Finding the share of N replaced by C at which TiN (rock salt) reaches a target mean nearest-neighbour distance

For TiN (rock salt), the aim is to find the share of N replaced by C at which the mean nearest-neighbour distance comes to 2.110 Å, within 0.002 Å, using PBEsol calculations in VASP 6.6.1. Only the settings 0, 33.3, 66.7 and 100 % were available for the runs.

Starting at 100 %, the calculation gives 2.147 Å. A value that is too high at an end of the range leaves just one direction to go. So the search moves to 66.7 %. This run gives 2.129 Å.

Drawing a straight line through the last two results puts the target at about 32 %, so the next run is at 33.3 %, the nearest setting available. It gives 2.111 Å. This is within the tolerance, so the search ends here.